At which biaxial strain in the (110) plane does the volume per atom of Rb2S (antifluorite) come to 38.27 Å³, within 0.10 Å³? I answered this with calculations using PBEsol in GPAW 26.7.0. Only -1.2, 0, +1.2 and +2.4 % can be used as settings.

The first run, at 0 %, gives 37.54 Å³. At this point the result was too low. It is known that stretching a crystal usually gives it more volume, so the next run used +1.2 % and gave 38.03 Å³. The last step went in the right direction but not far enough, so I continued to +2.4 %. It gives 38.53 Å³. No available setting meets the tolerance. The target of 38.27 Å³ lies between the results for +1.2 % and +2.4 %, which are neighbouring settings, but neither is close enough. The closer of the two is +1.2 %, with 38.03 Å³. A straight line between the two results reaches the target at about +1.8 %.